The share of Sr replaced by Li is sought at which Sr (fcc) has a mean nearest-neighbour distance of 4.2266 Å, within 0.0600 Å, using calculations with PBEsol in VASP. Calculations are available only at 0, 25, 50, 75 and 100 %.

The initial run at 25 % yields 3.9971 Å. The value is too low, but one run cannot show the direction. A second run at 50 % gives 3.6275 Å. By a linear estimate from the last two runs, the target lies at about 9 %. The nearest setting, 0 %, yields 4.1870 Å. This lies within the tolerance, and the search ends after three runs.

The runs described above are listed below in the order in which they were made.

| share replaced (%) | mean nearest-neighbour distance (Å) |
|---|---|
| 25 | 3.9971 |
| 50 | 3.6275 |
| 0 | 4.1870 |